Target: minimum direct gap of 4.557 eV (tolerance 0.200 eV). Candidates: 13 crystals that contain nitrogen. Method: mBJ, VASP, one candidate per run. Crystal structures were relaxed with LDA before these calculations.

Each candidate is listed with its known mean atomic mass.

| candidate | mean atomic mass (u) |
|---|---|
| AgNO3 (R-3c) | 34 |
| GeSn2N4 (P2_1/m) | 52 |
| YSc2In2N5 (R3m) | 48 |
| Si3N4 (P31c) | 20 |
| Al5InN6 (P-3m1) | 28 |
| AlN (wurtzite) | 20 |
| Y2Sc4InN7 (Cm) | 41 |
| SiGe5N8 (I-4) | 36 |
| GaIn2N3 (P3m1) | 57 |
| ScIn3N4 (Cm) | 56 |
| Cs2Zn3SN2 (P6/mmm) | 65 |
| GaIn3N4 (Cm) | 59 |
| Sc3In2N5 (Immm) | 43 |

Earlier results for crystals that contain nitrogen show that those with a higher mean atomic mass mostly have a smaller minimum direct gap. This guides the choice of candidates. For Sc3In2N5, the first candidate, the calculation gives 2.037 eV. The value is too low. Si3N4, whose mean atomic mass is lower at 20 u, is calculated next and gives 6.209 eV. Fitting a straight line to the last two points gives a mean atomic mass of about 29 u. Al5InN6, at 28 u, is the nearest match left. It yields 4.484 eV. This is the crystal being searched for, and the search ends.